At which share of Ge replaced by C does Si5Ge3 (Amm2) attain a density of 3.46 g/cm³, to within 0.03 g/cm³? This was determined from PBEsol calculations performed with GPAW 26.7.0. Calculations are available only at the following settings: 0, 33.3, 66.7 and 100 %.

We began at 66.7 %, which yields 3.33 g/cm³. This lies below the target. A second run at 100 %, needed to determine the direction of change, yields 2.95 g/cm³. The previous change moved the value away from the target. A run on the opposite side, at 33.3 %, yields 3.44 g/cm³. The result is within the tolerance, so no further runs were required.